**Locating a target surface energy among films with (110) faces that contain nitrogen**

The search is for a crystal among 13 films with (110) faces that contain nitrogen whose surface energy is 4.7 J/m², within 0.1 J/m². Candidates are calculated one at a time with r2SCAN in VASP. For each candidate the mean nearest-neighbour distance is already known from earlier work of this kind and appears in the table that follows.

```
candidate     crystal structure    film  mean nearest-neighbour distance (Å)
SrCaN(110)                 P2/m   9.5 Å                               2.4123
TaNO(110)                P2_1/c   3.5 Å                               1.9186
NbN(110)                 I4_1md   7.1 Å                               2.1348
AlN(110)            zinc blende  10.8 Å                               1.8491
ScInN2(110)              P4/mmm   9.1 Å                               2.2321
CuSi2N3(110)             Cmc2_1  14.2 Å                               1.7411
InN(110)            zinc blende   7.1 Å                               2.1086
TiMoN(110)               I4_1md   5.9 Å                               1.9760
Si2N2O(110)              Cmc2_1  18.9 Å                               1.6550
Nb2VCN2(110)             I4/mmm   4.3 Å                               2.1007
ZrTiN2(110)              P4/mmm   6.6 Å                               2.1507
Ca2AuN(110)                Cmcm   3.4 Å                               2.3324
SiN2(110)                  Pa-3   4.7 Å                               1.5764
```

For films with (110) faces that contain nitrogen, previous results indicate that the surface energy is mostly lower where the mean nearest-neighbour distance is larger. The search uses this to select candidates. The search starts with ZrTiN2(110), which gives 1.5 J/m². This is too low, so a crystal with a smaller mean nearest-neighbour distance comes next: SiN2(110), with a mean nearest-neighbour distance of 1.5764 Å. It gives 4.8 J/m². This crystal meets the target, and the search ends after two runs.